## Finding the share of Cd replaced by Hg that gives CdS (wurtzite) a chosen volume per atom

Using PET-OMAD-S in UPET 0.3.1, we will search for the share of Cd replaced by Hg at which the volume per atom of CdS (wurtzite) comes to 24.83 Å³, allowing a deviation of 0.03 Å³. For this question, the allowed settings are 0, 25, 50, 75 and 100 %. A run at any other setting is not possible.

The first calculation, at 0 %, gives 24.75 Å³. At this point the search has one direction open: the first run used an end setting and its value was too low. So 25 % is next, and it gives 24.88 Å³. Here no available setting hits the target. Between 0 % and 25 %, two neighbours, the results fall on either side of 24.83 Å³, and both miss the tolerance. The nearest result comes from 25 %: 24.88 Å³. A straight-line estimate puts the target at about 15 %.